### Determination of the pressure that gives TiCu (WC type) the required density

The pressure is varied until the density of TiCu (WC type) equals 6.86 g/cm³ to within 0.02 g/cm³. Each run is a calculation with PBEsol in VASP. Calculations are available only at the following settings: 0, 2.5, 5, 7.5 and 10 GPa.

Starting at 0 GPa, the value obtained is 6.73 g/cm³. At this stage the result is too low. It is known that pressure raises the density. The search therefore moves to 5 GPa, where the calculated value is 6.99 g/cm³.

The straight line through the two latest results crosses the target at about 2.5 GPa. Accordingly, the next run is made at 2.5 GPa, the closest available setting. It gives 6.86 g/cm³. This result is within the tolerance, and the search ends after three runs.